## Search among crystals of two elements for a crystal with a prescribed density

Among 10 crystals of two elements, one with a density of 2.9 g/cm³, within 0.3 g/cm³, was sought. The density was calculated for one candidate at a time with VASP 6.6.1 at the PBE+D3(BJ) level.

The table below gives the previously known mean atomic mass of each candidate.

| candidate | structure | mean atomic mass (u) |
|---|---|---|
| WSe2 | CdI2 type | 113.93 |
| ZnSe | zinc blende | 72.18 |
| ZrSe2 | CdI2 type | 83.06 |
| KRe3 | Fm-3m | 149.43 |
| La3In | Cu3Au type | 132.89 |
| TiO2 | P4_2/mnm | 26.62 |
| FeI2 | CdI2 type | 103.21 |
| SiO2 | I-42d | 20.03 |
| PbS | P6_3mc | 119.63 |
| Sb2O3 | Fd-3m | 58.30 |

For crystals of two elements, it was found earlier that the density is mostly higher where the mean atomic mass is higher. This trend is used in selecting candidates. A first calculation for WSe2 gave 9.1 g/cm³. A result above the target was obtained, so TiO2 was selected, having a lower mean atomic mass of 26.62 u. The calculation gave 4.2 g/cm³. The value exceeds the target. Accordingly, SiO2, whose mean atomic mass is lower at 20.03 u, was calculated next and yielded 2.3 g/cm³. The search was ended without a match. From the results obtained so far and the rule by which the search was guided, the mean atomic mass of the wanted crystal is expected to lie between 20.03 u and 26.62 u, but none of the untried candidates falls in that interval. The closest result was obtained for SiO2, with 2.3 g/cm³.